The question was which of 15 crystals that contain germanium has a formation energy of −0.98 eV/atom, to within 0.06 eV/atom. I calculated the formation energy for one candidate at a time with PBEsol in SIESTA 5.4.2. From earlier calculations, the volume per atom of each candidate is as follows:

```
candidate           volume per atom (Å³)
Ge2Pb9C (P3m1)                      34.6
ZnCo6GeC2 (P4/mmm)                  10.1
SrCuPdGe2 (I-4m2)                   19.0
Ge5SnPb4 (I-4m2)                    31.7
ZrNi3Si3Ge (Pm)                     14.0
Ge3SnTe2Se2 (C2/m)                  25.4
Si2GeN4 (P2_1/m)                    11.2
Ge5SnN8 (Pm)                        13.1
ZrSi4GeN8 (C2/m)                     9.6
Si4Ge3Sn (Pmm2)                     23.1
ZrPtSiGe (Pm)                       17.0
Ge2SnSe3 (Cm)                       24.4
Pd2SiGe (Pmc2_1)                    15.4
GePb4C3 (Cm)                        20.3
CaCu2GeTe4 (I-42m)                  30.3
```

Past results for crystals that contain germanium show the volume per atom and formation energy rising together for the most part, with a larger volume per atom generally meaning a higher formation energy. That shaped the order of the search.

Ge5SnN8 was calculated first and gave a formation energy of −0.12 eV/atom. Too high, so I moved to a crystal with a smaller volume per atom, namely ZrSi4GeN8 (9.6 Å³), which gave −0.99 eV/atom. So this is the crystal in question, and the search ended after two runs.